The question addressed is which of 14 crystals that contain selenium has a density of 6.13 g/cm³, within 0.10 g/cm³. The density is calculated one candidate at a time with MACE-MPA-0 in MACE 0.3.16.

The mean atomic mass of each candidate is already known and is listed below.

| candidate | structure | mean atomic mass (u) |
|---|---|---|
| Cs2Pd2PtSe4 | Fmmm | 110 |
| MnZnSe2 | P-6m2 | 70 |
| In3Au5Se4 | C2/m | 137 |
| CdHgSeS | Pmm2 | 106 |
| ZnCd2TeSe2 | P3m1 | 96 |
| TaInSe2 | P-6m2 | 113 |
| CaY2Se4 | spinel | 76 |
| Cd2TeSe | P-4m2 | 108 |
| Cu2HgSnSe3S | Cm | 89 |
| HgSn3Se4 | R-3m | 109 |
| SnSeS | I2_12_12_1 | 77 |
| GaAgSeO | R3m | 68 |
| SnPb2Se4 | Ama2 | 121 |
| Na2NiH4Se2O10 | P-1 | 22 |

For crystals that contain selenium, it is known from earlier results that a higher mean atomic mass mostly goes with a higher density. Candidates are chosen with this in mind.

A first calculation was made for HgSn3Se4, giving 6.78 g/cm³. The last result lies above the target, which points to a crystal with a lower mean atomic mass. ZnCd2TeSe2, at 96 u, produces 5.31 g/cm³. The linear estimate based on the last two results is a mean atomic mass of about 103 u. Since CdHgSeS, with 106 u, comes nearest among the remaining candidates, it was chosen, and 6.15 g/cm³ was found. With this result, the crystal sought is identified, and the search is stopped.